**Tuning the gap between filled and empty levels of Cs2BiSbO4 (C2) through the share of O replaced by N**

To find out at which share of O replaced by N the gap between filled and empty levels of Cs2BiSbO4 (C2) equals -0.016 eV to within 0.100 eV, a series of PBE calculations was run in GPAW. Only the settings 0, 6.25, 12.5 and 25 % were available for the runs.

A first run was made at 12.5 % and gave 0.395 eV.

This value is higher than the target, and to find out which way to go a second run was made at 25 %, which gives 0.030 eV. This value is sufficiently close to the target, and so no further runs were needed.